Matching a wanted transverse speed of sound within crystals that contain silicon

The goal is a crystal with a transverse speed of sound of 2.53 km/s. A deviation of up to 0.10 km/s is accepted. There are 12 crystals that contain silicon to choose from. We calculate them one by one with PET-OMat-S in UPET.

Each candidate is listed below with its known mean atomic mass.

```
candidate	structure	mean atomic mass (u)
VMn3Fe4Co4Si4	P-43m	49
TaNiSi2	Pmn2_1	74
ZrV2MoSi4	Pmm2	50
Si6SnC7	R3m	27
TiVSi4	P2/c	35
HfTiMo2Si4	C2/m	66
Ni2PtSi2Ge	Pm	74
TiWSi4	F222	57
Sr4Al3GaSi4H4	P3m1	39
Ti3TaSi4	Pmm2	55
Ni2Pd2SiGe	P4mm	72
SrGaSi	Pmna	62
```

For crystals that contain silicon, a higher mean atomic mass mostly goes with a lower transverse speed of sound. The search uses this trend to pick candidates.

The first candidate is Sr4Al3GaSi4H4. Its transverse speed of sound comes out at 3.53 km/s.

The value exceeds the target. A higher mean atomic mass is called for. ZrV2MoSi4 has 50 u and gives 3.03 km/s.

From the last two results, a linear estimate gives a mean atomic mass of about 61 u. Among the remaining crystals, SrGaSi is nearest, at 62 u. The calculation gives 2.63 km/s.

This meets the target of 2.53 km/s, so the search ends here.